# Screening crystals that contain aluminium for volume per atom

Among 12 crystals that contain aluminium, which has a volume per atom of 11.4 Å³, within 0.3 Å³? We calculate the volume per atom for one candidate after another with r2SCAN-L in VASP.

Each candidate's mean atomic mass, known in advance, is given below.

```
candidate          mean atomic mass (u)
Al2TeS (P4/mmm)                      53
AlS (rock salt)                      30
RbAlC2O6 (R-3)                       23
CsAlC2O6 (R-3)                       28
KAlC2O6 (R-3)                        19
Ti3AlN (Pm-3m)                       37
Ti2AlW (P4_2/mmc)                    77
Al2BAs3 (P3m1)                       48
Al3NiCuIr (P4mm)                     66
Al2Cu (I4/mmm)                       39
AlGaInP3 (I4mm)                      51
Nb3AlCu2 (P4/mmm)                    72
```

Earlier results for crystals that contain aluminium show that those with a higher mean atomic mass mostly have a larger volume per atom. This guides the choice of the next candidate. For RbAlC2O6, the first candidate, the calculation gives 12.1 Å³. This result is too high. A crystal with a lower mean atomic mass is tried next. That is KAlC2O6, with a mean atomic mass of 19 u. It gives 11.4 Å³. This is the required crystal. The search took two runs.